We want the biaxial strain in the (110) plane at which InAs (zinc blende) has a density of 5.135 g/cm³, to within 0.010 g/cm³. To find it we run PBE in GPAW 26.7.0 at several settings. Only 0, +1, +2 and +3 % are available as settings for a run.

Starting point: 0 %, which gives 5.357 g/cm³.
The value so far is too high. Since stretching a crystal usually lowers its density, the next setting to try is +2 %, which gives 5.214 g/cm³.
The linear estimate from the two latest results is about +3.1 %. At +3 %, the nearest available setting, the result is 5.141 g/cm³.
This is close enough to the target of 5.135 g/cm³, and the search stops after three runs.